The question is which of 12 films that contain magnesium has a work function of 4.31 eV, within 0.03 eV. We calculate the work function one candidate at a time with PBEsol in VASP. For each candidate, the mean nearest-neighbour distance from earlier calculations is listed below.

```
candidate,crystal structure,film,mean nearest-neighbour distance (Å)
MgAu(110),CsCl type,9.2 Å,2.7784
Mg2AgPt(110),P4/mmm,8.8 Å,2.6932
MgCuSb(110),half-Heusler,4.4 Å,2.5528
MgZrGaRu(110),F-43m,9.1 Å,2.6187
MgZnCdO3(100),P2_1/m,5.5 Å,2.0107
Mg2AgSn2(001),I4_1/amd,5.2 Å,2.8027
Mg3ZnCuO5(100),–,"9 Å, Cu at the surface",1.9728
Ba4Mg7Cd(10-10),–,"11 Å, Cd at the surface",3.2586
MgAl2Cu(001),Cmcm,14.1 Å,2.5272
MgAg3(111),Cu3Au type,4.7 Å,2.8686
MgAg(10-10),R-3m,4.3 Å,2.7828
Mg2Sc(10-10),P6_3/mmc,5.5 Å,3.0922
```

Earlier work on films that contain magnesium gives a useful rule of thumb: larger mean nearest-neighbour distance, mostly smaller work function. That is what steers the next pick.

We start with Mg2AgPt(110). Its work function is 4.08 eV. We fell short, so the next pick has a smaller mean nearest-neighbour distance. That is MgCuSb(110), with 2.5528 Å, giving 3.78 eV. That went the wrong way. MgCuSb(110) does not follow the rule of thumb, which tells us mean nearest-neighbour distance is not all that counts. On with the search. Since the value is too low, we try MgAl2Cu(001), which has a smaller mean nearest-neighbour distance of 2.5272 Å. Result: 4.31 eV. This is the crystal we were looking for, so the search stops after three runs.